At which pressure does the change in volume per atom of Si5SnC4 (R3m) come to -9.16 %, within 0.80 %? I answered this with calculations using PBEsol in VASP 6.6.1. Only 5, 10, 15 and 20 GPa can be used as settings.

Starting at 15 GPa, I obtain -17.58 %.

The result falls short of the target, but from one run I cannot tell whether to increase or decrease the setting. A second run at 5 GPa gives -4.62 %.

Drawing a straight line through the two most recent results puts the target at roughly 8.5 GPa. The nearest setting I can use is 10 GPa. It gives -9.08 %.

The value is within the tolerance, so the search was complete after three runs.